In this search, the setting that changes is the share of Ta replaced by Nb, and the goal is a volume per atom of 11.833 Å³ for NaLiTa2O6 (R3), within 0.010 Å³. All runs use MACE-MPA-0 in MACE. Only the following settings can be computed: 0, 25, 50, 75 and 100 %.

At 75 %, the starting point, the result is 11.900 Å³.

Since the result lies above the target and one run says nothing about the trend, a second run follows at 25 %. The result is 11.767 Å³.

A linear estimate from the last two runs puts the target near 50 %. The nearest setting we can use is 50 %, and it yields 11.829 Å³.

This is close enough to the target of 11.833 Å³, so the search stops after three runs.